**Search over biaxial strain in the (001) plane for a wanted band gap of BiI (C2/m)**

This search looked for the biaxial strain in the (001) plane that brought the band gap of BiI (C2/m) to 0.40 eV, with a tolerance of 0.01 eV, using PBE+D3(BJ) in GPAW 26.7.0. Only the settings 0, +1.5, +3 and +4.5 % were available for the runs.

The search began at 0 %, which gave 0.59 eV.

A value that was too high came from the first run, which had used the setting at the end of the range. The search therefore continued with +3 % on the only side left, and this run gave 0.40 eV. This met the tolerance, and no further runs were needed. In total, two runs were made.